At which biaxial strain in the (11-20) plane does the strain normal to the plane of Mg2SeS (R-3m) reach −1.3 %, within 0.1 %? Calculations with PBEsol in the unnamed plane-wave code answer this. The available runs use -2.4, -1.2, +1.2 and +2.4 %, and nothing lies in between.

We start at +1.2 % and obtain −0.7 %.

The current result is too high. Since a crystal that is stretched in a plane usually gets thinner across it, the next run moves to +2.4 %, which gives −1.3 %.

The search ends here, since the result matches −1.3 % within the tolerance.